At which biaxial strain in the (001) plane does the mean nearest-neighbour distance of K3TeF (Pm-3m) equal 2.897 Å, within 0.003 Å? Calculations with PET-OMat-S in UPET settle it. Only -2.4, -1.2, 0, +1.2 and +2.4 % can be used. Other settings are not available for runs.

The search starts at −1.2 %. The result is 2.861 Å. The value so far is too low. It is known that stretching a crystal usually moves its atoms apart. The next setting is therefore 0 %. It gives 2.886 Å. The last step went the right way. It did not go far enough. The next run is at +1.2 %. It gives 2.895 Å. That is close enough to 2.897 Å. No further runs are needed.